At which pressure does the minimum direct gap of NaI (rock salt) reach 6.788 eV, within 0.006 eV? This section answers the question with GLLB-SC calculations in GPAW 26.7.0. Note the two steps: the structures were relaxed with r2SCAN, and the properties were calculated afterwards with a different method. You may choose only among 0, 0.5, 1 and 1.5 GPa, since no other settings can be run.

The first run, at 0 GPa, gives 6.711 eV. The first run was made at an extreme setting, and the result was below the target. This leaves settings on one side only. We therefore try 1 GPa next and obtain 6.790 eV. This is within the tolerance, so the search ends after two runs. Between the runs, an interpolation gives about 0.975 GPa as the point where the value equals 6.788 eV exactly.